The strain along [010] under uniaxial stress is sought at which the minimum direct gap of Ge4TeSe2S (Pm) comes to 0.875 eV, within 0.009 eV. The minimum direct gap is calculated with r2SCAN+rVV10 in VASP 6.6.1. The crystal structures were relaxed beforehand with rev-vdW-DF2. Restriction: the setting is limited to -3, -2, -1 and 0 %.

Starting at 0 %: 0.835 eV.

The starting setting was at one end of the range, and it fell short. Hence only settings on the opposite side are left, and -1 % is tried next, giving 0.869 eV.

That meets the target of 0.875 eV within the tolerance, so no further run is needed.